# Locating a desired band gap among crystals that contain gallium

The aim was to identify which of 13 crystals that contain gallium had a band gap of 0.571 eV within 0.080 eV. Candidates were calculated one after the other with PBE in GPAW 26.7.0. Structural relaxation had been performed beforehand with PBEsol. The table below gives the known mean atomic mass of each candidate.

| candidate | structure | mean atomic mass (u) |
|---|---|---|
| Mn3Ga2Co6Ge | P-3m1 | 60.87 |
| MgGaInSnN4 | Pm | 47.95 |
| CaGa2 | P6/mmm | 59.84 |
| GaInAsP | Pmn2_1 | 72.61 |
| GaAgO2 | R-3m | 52.40 |
| AlGaSbAs | R3m | 73.35 |
| GaBSeO2 | Ima2 | 38.30 |
| GaAgHg2O4 | P2/m | 80.35 |
| MgGa3InCdO8 | R3m | 42.05 |
| GaInS3 | R3c | 56.14 |
| Al4GaAs2P3 | Cm | 42.04 |
| Ga4Sb3P | Cm | 84.39 |
| AlGaO3 | R-3c | 28.94 |

Previous results on crystals that contain gallium showed the mean atomic mass and the band gap mostly moving in opposite directions, those with a higher mean atomic mass having a smaller band gap. This guided the search.

The search started with Mn3Ga2Co6Ge and obtained 0.000 eV. The result fell short of the target, so a candidate with a lower mean atomic mass was calculated next. For MgGaInSnN4, with 47.95 u, the result was 0.598 eV. This crystal was accordingly the one sought, and no further candidates were examined after two runs.